Reaching a wanted volume per atom in HfTi3Si8 (Amm2) by adjusting the biaxial strain in the (100) plane

The question for HfTi3Si8 (Amm2) is this: at which biaxial strain in the (100) plane does its volume per atom come to 14.843 Å³, within 0.040 Å³? Calculations with PBE in SIESTA 5.4.2 will tell us. In answering this, we are restricted to the settings at which a run can be made, namely -3, -2, -1 and 0 %.

The first run, at −3 %, gives 14.330 Å³. To correct a value that is too low, we use the fact that stretching a crystal usually gives it more volume. It points to −1 % as the next setting, for which we find 14.749 Å³. That step moved the right way yet fell short, so the next run is at 0 %, further along, and it yields 14.968 Å³. The neighbouring settings −1 % and 0 % give results on either side of the target of 14.843 Å³, yet neither falls within the tolerance. The closer of the two is −1 %, with 14.749 Å³, and a straight line between the two results would reach the target at about −0.6 %.